The pressure that brings LuNbO4 (P-4m2) to a chosen density

The density of LuNbO4 (P-4m2) should come to 8.953 g/cm³, within 0.040 g/cm³. The question is which pressure achieves this, and PBE calculations in VASP settle it. The calculations could be run only at 0, 5, 15 and 20 GPa.

The first run, at 0 GPa, gives 8.126 g/cm³.

The result is too low. Basic physics says that pressure raises the density. This makes 15 GPa the sensible next setting. It returns 8.765 g/cm³.

A linear estimate from the last two runs puts the target near 19.4 GPa. We run at 20 GPa, the nearest setting. The result is 8.939 g/cm³.

This result is close enough to the target of 8.953 g/cm³. The search is over after three runs.

All of the calculations described so far appear below. They are listed in the order they were run.

| pressure (GPa) | density (g/cm³) |
|---|---|
| 0 | 8.126 |
| 15 | 8.765 |
| 20 | 8.939 |